Finding the biaxial strain in the (001) plane at which Ti2N (I4_1/amd) has the desired in-plane stress

The aim is to find the biaxial strain in the (001) plane at which the in-plane stress of Ti2N (I4_1/amd) comes to −6.95 GPa, within 1.00 GPa. Calculations with PET-OMAD-S in UPET are used for this. Only the settings -3, -1.5, +1.5 and +3 % are available for runs.

At −3 %, the first calculation yields −15.73 GPa. The value obtained is too low. Physically, more stretching needs more tensile stress. The search accordingly proceeds to +1.5 %, with a result of 5.57 GPa.

Drawing a straight line through the last two results places the target at about −1.1 %. The run is made at −1.5 %, the nearest setting, and gives −6.98 GPa. The target is −6.95 GPa, and this result falls within the tolerance. The search ends after three runs.

The table below records each run in the order performed.

```
strain (%)  in-plane stress (GPa)
−3                         −15.73
1.5                          5.57
−1.5                        −6.98
```